The task is to locate the strain along [001] under uniaxial stress for which the density of YScInN3 (Imm2) equals 6.272 g/cm³, with a tolerance of 0.005 g/cm³. All runs use PBEsol in VASP. Calculations are available only at -1.5, -0.75, 0, +0.75 and +1.5 %, so the question can be answered only for these settings.

Starting at 0 %, the calculation returns 6.325 g/cm³. It is known that stretching a crystal usually lowers its density. With the current value too high, the search therefore continues at +0.75 %, where the result is 6.300 g/cm³. According to a linear estimate from the last two runs, the target lies at about +1.59 %. A run at the nearest available setting, +1.5 %, gives 6.275 g/cm³. That value is acceptable, and the search is complete.